To find the strain along [100] under uniaxial stress for which the transverse strain of CuAgAu2Sn2 (Immm) is -0.4 % (within 0.1 %), I ran a series of PBEsol calculations in VASP 6.6.1. Only -2, -1, +1 and +2 % can be used as settings.

The first run, at +2 %, gives -0.7 %.

I found the value to be too low. As a crystal that is stretched in one direction usually shrinks across it, the next setting to try was +1 %, and it gave -0.4 %.

That is close enough to the target of -0.4 %, and no further runs were needed.